The aim is to find, among 15 crystals that contain germanium, one with a band gap of 3.172 eV, within 0.100 eV. We calculate the band gap for one candidate at a time with HSE03 in the unnamed plane-wave code. The structures used here come from an earlier relaxation with r2SCAN.

Here is the mean atomic mass of every candidate, known beforehand:

| candidate | mean atomic mass (u) |
|---|---|
| BaGe2PbO6 (P4/mmm) | 58.6 |
| Si3Ge4Sn (I2_12_12_1) | 61.7 |
| HfCo4Ge6 (I-42m) | 77.3 |
| HfGeO3 (cubic perovskite) | 59.8 |
| GeC3 (P-4m2) | 27.2 |
| Si3Ge4Sn (P-4m2) | 61.7 |
| HfTiGe2O6 (I4mm) | 46.8 |
| HfNiGe (half-Heusler) | 103.3 |
| Si3GeSn2N8 (Pm) | 36.2 |
| Si7Ge4Sn (Cm) | 50.5 |
| Si3GeSn2Sb8 (Pm) | 97.7 |
| Ge5C3 (P-43m) | 49.9 |
| Si5GeSn2 (Cmm2) | 56.3 |
| GeO2 (P6_422) | 34.9 |
| Sc5GeTe4 (I4/m) | 80.8 |

Earlier results for crystals that contain germanium show that those with a higher mean atomic mass mostly have a smaller band gap. This helps decide which candidate to try next.

1. Starting with Si7Ge4Sn, we get 0.424 eV.
2. Since that is too low, we pick GeO2, whose mean atomic mass is lower at 34.9 u. Its result is 5.006 eV.
3. A straight line through the last two results puts the target at a mean atomic mass of about 41.1 u. Of the crystals left, Si3GeSn2N8 comes nearest (36.2 u) and gives 3.176 eV.

This is the crystal the search was after, found after three runs.